We have 8 crystals of three elements and want one whose minimum direct gap is 1.678 eV, give or take 0.060 eV. We calculate the minimum direct gap for one candidate after another with WC in FLEUR. The geometry comes from another method: we relax each crystal structure with PBEsol before computing anything else. Here is the mean atomic mass for all the candidates, known before we begin:

```
candidate,structure,mean atomic mass (u)
Hf3TiO8,Cmmm,59
ZnCdSe2,P3m1,84
CaTiO3,R-3,27
ZnGeO3,R3c,37
TiCoSb,half-Heusler,76
Al2InN3,Immm,35
ZnSiAs2,I-42d,61
ZrTiO4,R-3m,34
```

If we look at earlier results for crystals of three elements, a higher mean atomic mass mostly comes with a smaller minimum direct gap. We choose the next candidate with that in mind.

1. The first candidate is ZnCdSe2, which gives 0.610 eV.
2. Since we're below the target, we try Hf3TiO8, with its lower mean atomic mass of 59 u. It gives 1.680 eV.

That matches what we want, so this crystal is our answer.